### The minimum direct gap of GeO2 (rutile) and the thickness of a film with (100) faces needed to hit the target

I wanted to find the thickness of a film with (100) faces at which GeO2 (rutile) has a minimum direct gap of 3.077 eV (tolerance 0.030 eV), so I ran VASP with LAK at several settings. The structures themselves come from an earlier relaxation with r2SCAN. Any run I do has to be at one of 4.4, 6.6, 8.9 and 11.1 Å, as no other settings are possible.

The first calculation was at 8.9 Å. It came out at 3.171 eV. Since the value was too high and one run says nothing about the direction, I checked 4.4 Å too and found 3.594 eV. That moved away from the target. I switched to 11.1 Å, on the other side, and got 3.074 eV. That falls within the tolerance, so I did not need further runs. It took three runs in all.

Here is the full list of runs, in the order I ran them.

| thickness (Å) | minimum direct gap (eV) |
|---|---|
| 8.9 | 3.171 |
| 4.4 | 3.594 |
| 11.1 | 3.074 |